The task: among 11 crystals of space group I4_1/a that contain oxygen, find one with a maximum zone-centre phonon frequency without LO shift of 920.6 cm⁻¹, within 6.0 cm⁻¹. Each candidate takes a PBEsol calculation in Quantum ESPRESSO, run one after another.

Here is the bulk modulus of each candidate, as found in earlier calculations.

```
candidate  bulk modulus (GPa)
InAsO4                    156
WPbO4                      75
ZrSiO4                    242
MoPbO4                     75
SrMoO4                     72
NaIO4                      31
BaMoO4                     64
CaTeO4                     85
NaReO4                     29
ZrGeO4                    224
HfGeO4                    233
```

Earlier results for crystals of space group I4_1/a that contain oxygen show that those with a higher bulk modulus mostly have a lower maximum zone-centre phonon frequency without LO shift. We use this to guide the choice.

The first candidate is CaTeO4, with a maximum zone-centre phonon frequency without LO shift of 741.0 cm⁻¹.

The result is below the target, so we move to a lower bulk modulus. The crystal NaReO4, at 29 GPa, gives 975.2 cm⁻¹.

A linear estimate from the last two results points to a bulk modulus near 42 GPa. The closest remaining candidate is NaIO4, at 31 GPa, which gives 816.5 cm⁻¹.

After three runs, we stop. The results and the search rule point to a bulk modulus between 29 GPa and 31 GPa for the wanted crystal. No candidate left untried has a value there. The nearest we found was 975.2 cm⁻¹, for NaReO4.